Tuning the minimum direct gap of ZrHfSn2Se8 (C2) by biaxial strain in the (010) plane

The aim is to find the biaxial strain in the (010) plane that gives ZrHfSn2Se8 (C2) a minimum direct gap of 0.801 eV, to within 0.006 eV. Runs with PBEsol in VASP settle the question. Runs are available only at the following settings: -3, -2, -1 and 0 %.

The first run, at 0 %, gives 0.837 eV.
A first run at the edge of the range gave too high a value. There is nothing further out to try, so the search moves inward to −2 %, which yields 0.767 eV.
Drawing a straight line through the last two results puts the target near −1.0 %. The closest setting on offer is −1 %, and it gives 0.804 eV.
The result lies within the tolerance, and the search is finished.